Using PBE in GPAW, we search for the thickness of a hydrogen-capped film with (001) faces at which the electron affinity of Si (diamond) equals 3.88 eV within 0.03 eV. At present, runs can be done only at 4.1, 6.8, 9.6 and 12.3 Å.

Run 1 at 9.6 Å gives 3.79 eV.

This is too low, and one run does not show which way to go, so a second run follows at 12.3 Å. It gives 3.87 eV. The result meets the target of 3.88 eV within tolerance, and the search is complete.